Search among silver-doped crystals for a target change in volume per atom

Among 14 silver-doped crystals, one with a change in volume per atom of 0.9 %, within 0.1 %, was sought. Each candidate was calculated in turn with PET-OMAD-S in UPET.

Before the search, the distance to the site's neighbours of each candidate was already known from earlier calculations:

```
candidate	crystal structure	defect	mean distance to neighbours (Å)
LiBC	P6_3/mmc	Ag-doped, cell of 54 atoms	2.45
Zr2Ir	I4/mcm	Ag-doped, cell of 24 atoms	2.84
LaCuO3	R-3c	Ag-doped, cell of 40 atoms	2.10
V3Pd	Pm-3n	Ag-doped, cell of 32 atoms	2.68
PtSb	NiAs type	Ag-doped, cell of 32 atoms	2.81
Co3RhSi4	R3	Ag-doped, +1.6% biaxial strain in the (0001) plane, cell of 32 atoms	2.64
Ta6In5	P6_3/mmc	Ag-doped, cell of 44 atoms	2.93
TlMo3Se3	P6_3/m	Ag-doped, cell of 28 atoms	3.46
In2Au	antifluorite	Ag-doped, cell of 24 atoms	2.86
PtMo3	Pm-3n	Ag-doped, cell of 32 atoms	2.79
Cd4Te2SeS	R3m	Ag-doped, cell of 32 atoms	2.64
Mg2Si	antifluorite	Ag-doped, cell of 48 atoms	2.75
CaCu2O3	Pmmn	Ag-doped, cell of 48 atoms	2.17
Pd	fcc	Ag-doped, cell of 27 atoms	2.75
```

Candidates were chosen using a trend seen in earlier results for silver-doped crystals, where a larger distance to the site's neighbours mostly came with a smaller change in volume per atom.

The first candidate was Ag-doped Mg2Si, with a change in volume per atom of -0.5 %. Being too low, this pointed to a crystal with a smaller distance to the site's neighbours. The choice was Ag-doped LiBC, with 2.45 Å, and it gave 2.3 %. Being too high, this pointed to a crystal with a larger distance to the site's neighbours. The choice was Ag-doped V3Pd, with 2.68 Å, and it gave 0.4 %. To raise the value, a smaller distance to the site's neighbours was needed. Ag-doped Co3RhSi4, with a distance to the site's neighbours of 2.64 Å, came next and gave 0.9 %. The search ended here, since this crystal was the one being looked for.